I looked for the share of Se replaced by Te at which the maximum zone-centre vibration frequency of Sn4Se3S5 (R3m) reaches 286.0 cm⁻¹, within 1.0 cm⁻¹, by calculating it with MACE-MPA-0 in MACE. Only 0, 33.3, 66.7 and 100 % can be used as settings.

A first run at 33.3 % results in 289.4 cm⁻¹. This is above the target, and a single run does not show which way to go, so I made a second run at 100 %. It gives 279.8 cm⁻¹. A linear estimate from the last two points gives about 57 %, so I chose the nearest available setting, 66.7 %. This yields 284.1 cm⁻¹. No available setting meets the tolerance. The target of 286.0 cm⁻¹ lies between the results for 33.3 % and 66.7 %, which are neighbouring settings, but neither is close enough. The closer of the two is 66.7 %, with 284.1 cm⁻¹. A straight line between the two results reaches the target at about 55 %.